### Setting the volume per atom of GaCo (CsCl type) by variation of share of Ga replaced by Al

For GaCo (CsCl type), the share of Ga replaced by Al is sought at which the volume per atom equals 11.780 Å³ to within 0.020 Å³. The volume per atom is calculated with PBE using the unnamed plane-wave code. It should be recorded that runs were possible at 0, 25, 50, 75 and 100 % and at no other settings.

At 0 %, the result was 11.963 Å³. Because the first run was made at the extreme setting and its result was too high, the search can proceed in one direction only. The run at 50 % followed and gave 11.769 Å³. The result agrees with the target of 11.780 Å³ within the tolerance, so no further runs are needed. The search took two runs. Exactly 11.780 Å³ would correspond to approximately 47.2 %, by interpolation between the runs.